To find which of 12 crystals of four elements has a minimum direct gap of 3.24 eV within 0.10 eV, I calculated the minimum direct gap for one candidate at a time with RPBE in SIESTA. The formation energy of every candidate is available from previous calculations, listed below.

| candidate | structure | formation energy (eV/atom) |
|---|---|---|
| KScHf2O6 | Amm2 | -3.03 |
| Cs2NaLaCl6 | Fm-3m | -2.41 |
| ZrSnPb2O6 | P4mm | -1.89 |
| Si2GeSnO8 | Pmmm | -1.62 |
| Mg2C2S3O3 | C2 | -1.03 |
| Mg2ZrTiO6 | Amm2 | -2.70 |
| Zn3Be3Se5S | P3m1 | -0.68 |
| KLaHf2O6 | Amm2 | -3.19 |
| HfSi2GeO8 | Immm | -2.28 |
| RbLaSn2O6 | P4/mmm | -2.00 |
| Ba2ZrTiO6 | Amm2 | -3.15 |
| KYHf2O6 | Amm2 | -3.12 |

Looking at earlier results for crystals of four elements, the ones with a higher formation energy mostly show a smaller minimum direct gap, so the formation energy serves as a guide in the choice. I started with KScHf2O6, which gives 3.52 eV. Too high. A higher formation energy should help, so Mg2ZrTiO6 is next, with a formation energy of -2.70 eV/atom, and it gives 3.26 eV. So this crystal is the one, found after two runs.